### The biaxial strain in the (10-10) plane at which SiBPN4 (R3) reaches a chosen density

For SiBPN4 (R3), the aim was to find the biaxial strain in the (10-10) plane at which the density reaches 2.501 g/cm³, to within 0.009 g/cm³. The calculations were made with r2SCAN+D4 in the unnamed plane-wave code. The calculations can only be carried out at 0, +1.5, +3 and +4.5 %, so the answer is limited to these settings.

The first run, at 0 %, gave 2.562 g/cm³. It is known that stretching a crystal usually lowers its density. As the value was too high, the next run used +3 %, and the result was 2.447 g/cm³. Drawing a straight line through the last two results, one arrives at about +1.6 %. The closest setting available is +1.5 %, and it gave 2.505 g/cm³. With 2.505 g/cm³ at +1.5 %, the target of 2.501 g/cm³ is met, after three runs.